Which of 11 crystals of three elements has a minimum direct gap of 1.43 eV, within 0.04 eV? We calculate the minimum direct gap of one candidate at a time with G0W0@PBE in VASP. All calculations start from crystal structures that rVV10 has already relaxed. For each candidate, the table lists the mean atomic mass, which is known beforehand.

| candidate | structure | mean atomic mass (u) |
|---|---|---|
| Mo2Te3Se | P3m1 | 108.9 |
| SiGeP2 | P3m1 | 40.7 |
| ZrPdS4 | P2/m | 54.3 |
| Sc2Ge2Te5 | P-3m1 | 97.0 |
| WTeSe | P-3m1 | 130.1 |
| Ge2TeSe | Pmc2_1 | 88.0 |
| Pb2SeS | P4/nmm | 131.4 |
| SnSeS | P3m1 | 76.6 |
| WMoO6 | Pm | 47.0 |
| Ge2SeS | Pmn2_1 | 64.1 |
| Ge2Sb2Te5 | P-3m1 | 114.1 |

Earlier results for crystals of three elements show that those with a higher mean atomic mass mostly have a smaller minimum direct gap. This trend guides the choice of candidates.

The first candidate is Mo2Te3Se, and its minimum direct gap comes out at 1.03 eV. To raise the value, we try Sc2Ge2Te5, with a mean atomic mass of 97.0 u, which is lower. It returns 1.13 eV. A linear estimate places the target at a mean atomic mass of about 61.3 u. The candidate nearest to that is Ge2SeS, at 64.1 u, and it gives 1.59 eV. The last two results, joined by a straight line, suggest a mean atomic mass of about 75.5 u. Among those left, SnSeS (76.6 u) fits best. Its result is 1.41 eV. The result meets the target of 1.43 eV, so this crystal is the answer.